Screening crystals that contain scandium by maximum zone-centre phonon frequency without LO shift

Here, 10 crystals that contain scandium are candidates. One of them should have a maximum zone-centre phonon frequency without LO shift of 197.3 cm⁻¹, within 20.0 cm⁻¹. The candidates are calculated one by one with LDA, using VASP.

Values of mean nearest-neighbour distance from earlier calculations are available for all candidates. They are shown here.

| candidate | mean nearest-neighbour distance (Å) |
|---|---|
| Sc3AuN (Pm-3m) | 2.3339 |
| ScTlO2 (R-3m) | 2.2866 |
| ScTaPb2O6 (P4/mmm) | 2.1232 |
| Sc2AlGaO6 (P-6m2) | 1.9222 |
| Li5ScTeN2 (P4/mmm) | 2.0901 |
| ScCu (CsCl type) | 2.7491 |
| Sc2AlGaO6 (Cm) | 1.8974 |
| MgSc3O (Pm-3m) | 2.3786 |
| ScGaN2 (R-3m) | 2.1449 |
| MgSc (CsCl type) | 3.0441 |

It has been found for crystals that contain scandium that, where the mean nearest-neighbour distance is larger, the maximum zone-centre phonon frequency without LO shift is mostly lower. This guides the search.

The first candidate is MgSc3O. Its maximum zone-centre phonon frequency without LO shift comes out as 450.2 cm⁻¹. Too high a value is found. Next comes ScCu, whose mean nearest-neighbour distance is larger, at 2.7491 Å. The result is 195.9 cm⁻¹. The crystal sought has therefore been found.